## How to tune the mean nearest-neighbour distance of LiNbO3 (R-3c) through the pressure

Our goal is a mean nearest-neighbour distance of 1.943 Å for LiNbO3 (R-3c), within 0.003 Å, and the setting we can change is the pressure. We find it by running PET-OMAD-S calculations in UPET. Before we look for an answer, keep in mind that calculations can only be run at a fixed set of settings, namely 0, 3, 6 and 9 GPa.

The search starts at 0 GPa, where the result is 1.967 Å. Let us use what we know from physics. The current value is too high, and pressure usually brings the atoms closer together. That points us toward 3 GPa, and the calculation gives 1.941 Å.

We have reached 1.943 Å within the tolerance, and the search ends here. If we want exactly 1.943 Å, interpolating between the runs gives a setting of about 2.77 GPa.